We now ask at which share of Ge replaced by Si the maximum zone-centre vibration frequency of Ge (diamond) reaches 525 cm⁻¹, to within 4 cm⁻¹, and we answer this with calculations using Tersoff in LAMMPS. The only settings at which we can run the calculation are 0, 25, 50, 87.5 and 100 %.

At 50 %, the first calculation gives a value of 446 cm⁻¹. That lies below the target. With only one run we do not yet know which way to move, so we add a run at 25 %, which yields 434 cm⁻¹. The last step went the wrong way, so we turn to the other side, to 100 %. It gives 536 cm⁻¹. A straight line through the last two runs reaches the target at about 92 %. The nearest available setting is 87.5 %, which gives 527 cm⁻¹. The result therefore lies close enough to the target of 525 cm⁻¹, and we stop after four runs.